We look for the thickness of a film with (0001) faces that gives AlN (P6_3/mmc) an electron affinity of 1.64 eV, within 0.01 eV, using HSE06@PBE calculations in GPAW 26.7.0. The atomic positions and cell shapes were taken from PBE relaxations done beforehand. The available runs cover 6.3, 10.4, 14.6 and 18.8 Å and nothing in between.

A first run at 14.6 Å returns 1.68 eV.
That is too high, and a single run does not show which way to go, so a second run follows at 10.4 Å. It gives 1.75 eV.
That was the wrong direction, so the next run is at 18.8 Å, on the other side. It gives 1.64 eV.
This lies close enough to the target to end the search.